**Adjustment of the volume per atom of La2MgO4 (I4/mmm) by biaxial strain in the (001) plane**

This entry records the search for the biaxial strain in the (001) plane at which the volume per atom of La2MgO4 (I4/mmm) reaches 13.388 Å³, within 0.020 Å³. Each run is an r2SCAN calculation performed in VASP. Calculations are available only at the following settings: -0.8, 0, +0.8 and +1.6 %.

The initial setting is 0 %, and the corresponding result is 13.521 Å³. So far the result is too high. It is known that stretching a crystal usually gives it more volume. The search therefore moves to −0.8 %, which yields 13.382 Å³.

This is close enough to the target of 13.388 Å³ to satisfy the tolerance. The search therefore ends, having required two runs. If the runs are interpolated, a value of precisely 13.388 Å³ corresponds to a setting of approximately −0.765 %.